## Search over thickness of a film with (110) faces for a target minimum direct gap of GaSb (zinc blende)

For GaSb (zinc blende), the thickness of a film with (110) faces is varied until the minimum direct gap comes to 1.259 eV, within 0.040 eV. The calculations use PBEsol in VASP 6.6.1. The choice of setting is restricted to 4.3, 8.6, 13 and 17.3 Å.

Starting at 13 Å gives 0.666 eV. This is below the target. One run does not show which way to go, so a second run is made at 17.3 Å. It gives 0.527 eV. The result moved further from the target, so the setting is changed the other way, to 8.6 Å. It gives 0.962 eV. The change was in the right direction but too small. A run further on, at 4.3 Å, yields 1.239 eV. That meets the target of 1.259 eV. Search complete.

All runs described above are listed below in the order in which they were made.

```json
[
  {"thickness (Å)": 13, "minimum direct gap (eV)": 0.666},
  {"thickness (Å)": 17.3, "minimum direct gap (eV)": 0.527},
  {"thickness (Å)": 8.6, "minimum direct gap (eV)": 0.962},
  {"thickness (Å)": 4.3, "minimum direct gap (eV)": 1.239}
]
```